## Finding a crystal with a given minimum direct gap among crystals that contain phosphorus

Which of 12 crystals that contain phosphorus has a minimum direct gap of 1.4 eV, within 0.1 eV? The minimum direct gap is calculated for one candidate at a time with PBE0 in VASP 6.6.1. The calculations start from structures that had already been relaxed with r2SCAN. The candidates and their known mean atomic masses:

```json
[
  {"candidate": "BaSrHgP2", "structure": "Cmc2_1", "mean atomic mass (u)": 97.50},
  {"candidate": "GaB3P4", "structure": "Cm", "mean atomic mass (u)": 28.26},
  {"candidate": "GaP", "structure": "zinc blende", "mean atomic mass (u)": 50.35},
  {"candidate": "AlIn5As5P", "structure": "Pm", "mean atomic mass (u)": 83.89},
  {"candidate": "GaInP2", "structure": "R3m", "mean atomic mass (u)": 61.62},
  {"candidate": "Al7As6P", "structure": "R3", "mean atomic mass (u)": 47.81},
  {"candidate": "Al3GaP4", "structure": "Cm", "mean atomic mass (u)": 34.32},
  {"candidate": "GaB2PN2", "structure": "P3m1", "mean atomic mass (u)": 25.06},
  {"candidate": "In5As4P", "structure": "I-4m2", "mean atomic mass (u)": 90.48},
  {"candidate": "Sc2BeP2S", "structure": "P-6m2", "mean atomic mass (u)": 32.16},
  {"candidate": "Ga4SbP3", "structure": "Amm2", "mean atomic mass (u)": 61.70},
  {"candidate": "AlB2SbP2", "structure": "P3m1", "mean atomic mass (u)": 38.72}
]
```

In earlier results on crystals that contain phosphorus, the minimum direct gap was mostly smaller for those with a higher mean atomic mass. This trend guides the choice. Al3GaP4 is calculated first and gives 3.3 eV. This is too high, so the next candidate has a higher mean atomic mass: In5As4P, at 90.48 u. It gives 0.8 eV. A linear estimate from the last two results places the target near a mean atomic mass of 77.00 u. The closest candidate left is AlIn5As5P, at 83.89 u, which yields 1.4 eV. This crystal is the match, and the search concludes.